### Biaxial strain in the (001) plane and the in-plane stress of Si11C (Pm)

For Si11C (Pm), the biaxial strain in the (001) plane is sought at which the in-plane stress equals -1.08 GPa, with a tolerance of 0.20 GPa. The values are obtained from calculations with r2SCAN in GPAW. Only the settings -1, -0.5, +0.5 and +1 % are accessible to calculation.

The search begins at +0.5 %, where the result is 1.16 GPa. The result so far is too high. The relation that more stretching needs more tensile stress determines the side on which the search continues, and the calculation at -0.5 % yields -1.21 GPa. This value lies within the tolerance, and the search concludes.